### Search among films with (110) faces that contain nitrogen for a specified density of states near the Fermi level

From a set of 12 films with (110) faces that contain nitrogen, a crystal with a density of states near the Fermi level of 0.304 states/eV per atom (tolerance 0.020 states/eV per atom) is sought. The calculations are carried out with PBE in Quantum ESPRESSO, for one candidate at a time. The mean nearest-neighbour distance of each candidate is known from earlier calculations and is listed below.

| candidate | crystal structure | film | mean nearest-neighbour distance (Å) |
|---|---|---|---|
| Ti3NbN4(110) | P4/mmm | 6.5 Å | 2.06 |
| Ti3Ta2N5(110) | – | 8 Å, Ta at the surface | 2.11 |
| HfTi3N4(110) | P4/mmm | 8.7 Å | 2.06 |
| NbMnN(110) | I4_1md | 7.4 Å | 1.95 |
| Hf5CN4(110) | I4/m | 20.4 Å | 2.22 |
| Hf2Ti3N5(110) | – | 8 Å, Hf at the surface | 2.11 |
| ZrHfN2(110) | P4/mmm | 6.8 Å | 2.22 |
| VMnN(110) | I4_1md | 5.6 Å | 1.86 |
| MgHf2IN3(110) | P4/mmm | 11.2 Å | 2.30 |
| Zr2HfN3(110) | I4/mmm | 4.6 Å | 2.22 |
| Zr2HfCN2(110) | I4mm | 9.2 Å | 2.21 |
| Zr2HfTi2N5(110) | I4/mmm | 4.5 Å | 2.14 |

The search is guided by earlier results for films with (110) faces that contain nitrogen: in these, a larger mean nearest-neighbour distance is mostly accompanied by a lower density of states near the Fermi level.

Calculated first, VMnN(110) gives a density of states near the Fermi level of 0.856 states/eV per atom.

That is too high, so the next candidate has a larger mean nearest-neighbour distance: Hf5CN4(110), at 2.22 Å. It gives 0.297 states/eV per atom.

With this result inside the tolerance, the crystal sought has been found after two runs.